We want the biaxial strain in the (001) plane that brings the density of states near the Fermi level of TiRh (P4/mmm) to 1.20 states/eV per atom, give or take 0.01 states/eV per atom. Calculations with r2SCAN-L, run in VASP, are used to find it. We can run at -2, -1, 0, +1 and +2 % and at no other settings.

At 0 % the calculation returns 1.27 states/eV per atom. As the value is too high and a single run gives no direction, the next run is at −1 %. It comes out at 1.23 states/eV per atom. The last two runs, joined by a straight line, point to roughly −1.8 %. Running at −2 %, the nearest available, gives 1.20 states/eV per atom. That is near enough to 1.20 states/eV per atom. Search finished after three runs.

Table of runs below, listed in the order they were carried out.

```
strain (%),DOS within 0.2 eV of the Fermi level (states/eV per atom)
0,1.27
-1,1.23
-2,1.20
```